**Searching among crystals that contain barium for a set value of band gap**

Among 13 crystals that contain barium, which one has a band gap of 1.864 eV? The tolerance is 0.100 eV. Candidates are calculated one after another with HSE06 in VASP 6.6.1. The crystal structures were relaxed beforehand with r2SCAN. The following table gives the mean atomic mass of all candidates. These values were available before the search.

\begin{tabular}{lr}
\hline
candidate & mean atomic mass (u) \\
\hline
Ba3ZrTi2O9 (Amm2) & 49.5 \\
Ba2ScTaO6 (Pmm2) & 59.7 \\
Ba2HfTiO6 (Amm2) & 59.7 \\
BaSr2Ti3O9 (P4/mmm) & 40.0 \\
Ba3ZrSn2O9 (P-3m1) & 59.0 \\
BaHfP2O8 (P-3m1) & 42.1 \\
BaSr3O8 (Immm) & 44.0 \\
Ba2Sr2Zr3HfO12 (P-1) & 54.7 \\
Ba3SbN (P6\_3/mmc) & 109.6 \\
BaSrO4 (Cmmm) & 48.2 \\
Ba2SO (Pmma) & 80.7 \\
Ba3Zr2TiO9 (P4/mmm) & 52.4 \\
Ba2LaTaO6 (Fm-3m) & 69.1 \\
\hline
\end{tabular}

For crystals that contain barium, earlier results link the mean atomic mass and the band gap. Where the mean atomic mass is higher, the band gap is mostly smaller. This guides the selection.

First, BaHfP2O8 is calculated. The result is 6.266 eV. The target is lower than this result. A candidate with a higher mean atomic mass is therefore chosen. Ba3SbN, at 109.6 u, gives 1.520 eV. This is too low. A crystal with a lower mean atomic mass is next: Ba2LaTaO6, with 69.1 u. It gives 4.960 eV. This is too high. A crystal with a higher mean atomic mass is next: Ba2SO, with 80.7 u. It gives 2.296 eV. After four runs, the screening stops without a suitable crystal. The wanted mean atomic mass should lie between 80.7 u and 109.6 u, given the results and the rule that guided the search. No candidate left to try falls inside this window. The nearest value came from Ba3SbN, with 1.520 eV.